The question was what pressure brings the lattice parameter c of Cd3BiAs2N (P-6m2) to 11.0716 Å, give or take 0.0100 Å. I searched for the answer with r2SCAN in VASP. The settings available to me are 0, 1.5, 3, 4.5 and 6 GPa, and nothing in between.

At 6 GPa, the first result was 10.8435 Å. The last result was too low, and since pressure usually shortens the lattice parameters, 4.5 GPa was the sensible next setting. That run gave 10.8916 Å.

The last two runs, joined by a straight line, point to about -1.1 GPa. I went with 0 GPa, the closest I could do, which gave 11.0658 Å. This meets the target of 11.0716 Å within the tolerance, and I ended the search after three runs.

The table below collects the runs described above, in the order in which I made them.

| pressure (GPa) | c (Å) |
|---|---|
| 6 | 10.8435 |
| 4.5 | 10.8916 |
| 0 | 11.0658 |